### Tuning the mean nearest-neighbour distance of ZrNbCN (P4/mmm) by strain along [001] under uniaxial stress

Which strain along [001] under uniaxial stress gives ZrNbCN (P4/mmm) a mean nearest-neighbour distance of 2.2444 Å, within 0.0020 Å? Runs with CHGNet 0.3.0 in the chgnet package are used to find it. Runs are available only at -1.5, -1, -0.5 and 0 %.

The search starts at 0 %. The result is 2.2555 Å. The last result was too high. The next setting was chosen on the side indicated by a known effect. That effect is that stretching a crystal usually moves its atoms apart. With −1 %, the value is 2.2330 Å. A straight line through the last two results meets the target near −0.49 %. The run at −0.5 % gives 2.2443 Å. The search finished after three runs. The last result is within the tolerance.